We search 12 films that contain silver for one with a work function of 4.556 eV, allowing 0.050 eV either way. Each candidate is calculated on its own, with PBEsol in VASP.

Each candidate's mean nearest-neighbour distance is known from earlier calculations, as shown in this table:

```json
[
  {"candidate": "GdAg(110)", "crystal structure": "CsCl type", "film": "7.7 Å", "mean nearest-neighbour distance (Å)": 3.06},
  {"candidate": "Ag3Pd(11-20)", "crystal structure": "P-6m2", "film": "5.6 Å", "mean nearest-neighbour distance (Å)": 2.72},
  {"candidate": "YAg(110)", "crystal structure": "CsCl type", "film": "10.1 Å", "mean nearest-neighbour distance (Å)": 2.97},
  {"candidate": "Li3Ag(0001)", "crystal structure": "P6_3/mmc", "film": "4.6 Å", "mean nearest-neighbour distance (Å)": 2.63},
  {"candidate": "TiAg(110)", "crystal structure": "P4/nmm", "film": "4.1 Å", "mean nearest-neighbour distance (Å)": 2.72},
  {"candidate": "Cu2AgPt(110)", "crystal structure": "Pmm2", "film": "8.8 Å", "mean nearest-neighbour distance (Å)": 2.58},
  {"candidate": "CoAgO2(11-20)", "crystal structure": "R-3m", "film": "4.3 Å", "mean nearest-neighbour distance (Å)": 1.88},
  {"candidate": "Cu2Ag3(0001)", "crystal structure": "–", "film": "12 Å, Cu at the surface", "mean nearest-neighbour distance (Å)": 2.68},
  {"candidate": "MgAg3(111)", "crystal structure": "Cu3Au type", "film": "9.4 Å", "mean nearest-neighbour distance (Å)": 2.85},
  {"candidate": "CdAg(110)", "crystal structure": "CsCl type", "film": "11.7 Å", "mean nearest-neighbour distance (Å)": 2.86},
  {"candidate": "BaGaAg2(11-20)", "crystal structure": "R-3m", "film": "9.1 Å", "mean nearest-neighbour distance (Å)": 2.83},
  {"candidate": "LaYMg2Ag4(110)", "crystal structure": "–", "film": "10 Å, Y at the surface", "mean nearest-neighbour distance (Å)": 2.90}
]
```

Here is a helpful pattern from earlier results: among films that contain silver, the work function mostly falls as the mean nearest-neighbour distance rises. So we let the mean nearest-neighbour distance guide our choice. We start with YAg(110). Its work function comes out as 3.364 eV. Since the result is too low, the next candidate should have a smaller mean nearest-neighbour distance. We take Cu2AgPt(110) (2.58 Å) and get 5.019 eV. With a straight line through the last two results, the target should be at a mean nearest-neighbour distance of about 2.69 Å. Nearest to that among the rest is Cu2Ag3(0001), at 2.68 Å, which gives 4.605 eV. This crystal matches the target of 4.556 eV, so we are done after three runs.